Calculations with PBE+D3(BJ) in SIESTA determine the thickness of a film with (001) faces that brings the band gap of SiO2 (P4_12_12) to 3.457 eV within 0.020 eV. Before these calculations, all structures were relaxed with PBEsol. Of all settings, only 5.3, 7, 8.8 and 10.6 Å can be used for runs.

The first run, at 10.6 Å, gives 3.833 eV.

With the value from the extreme setting too high, the search moves inward to 7 Å, which gives 3.687 eV.

Correct direction but too small a step. Run at 5.3 Å gives 3.465 eV.

The search is complete after three runs, as this result lies within tolerance.